Pt (fcc) and the biaxial strain in the (001) plane needed for a target Fermi velocity

At which biaxial strain in the (001) plane does the Fermi velocity of Pt (fcc) reach 4.125 ×10⁵ m/s, within 0.004 ×10⁵ m/s? Calculations with PBE in CP2K 2026.2 answer this. We can compute the crystal only at -0.8, 0, +0.8 and +1.6 %.

The first run, at 0 %, gives 4.116 ×10⁵ m/s. The value falls short, but a single point gives no direction. A second run at +1.6 % yields 4.042 ×10⁵ m/s. Wrong direction. We switch to the other side with −0.8 % and obtain 4.128 ×10⁵ m/s. This one is within the tolerance, and the search finishes.

Every run mentioned so far appears in the table below, listed in the order it took place.

\begin{tabular}{lr}
\hline
strain (\%) & mean Fermi velocity (×10⁵ m/s) \\
\hline
0 & 4.116 \\
1.6 & 4.042 \\
-0.8 & 4.128 \\
\hline
\end{tabular}